Which biaxial strain in the (0001) plane gives Mg2GeO4 (P-3m1) a strain normal to the plane of 0.17 %, within 0.04 %? We answer this with MACE-MPA-0 calculations in MACE 0.3.16. Runs are available at -1, -0.5, +0.5 and +1 % and at no other setting, so the answer must be one of these.

We start with -1 % and obtain 0.37 %. So far the result is too high. We know that a crystal that is stretched in a plane usually gets thinner across it. This points us to -0.5 %, and the run there gives 0.19 %. This result meets the target within the tolerance, and the search ends.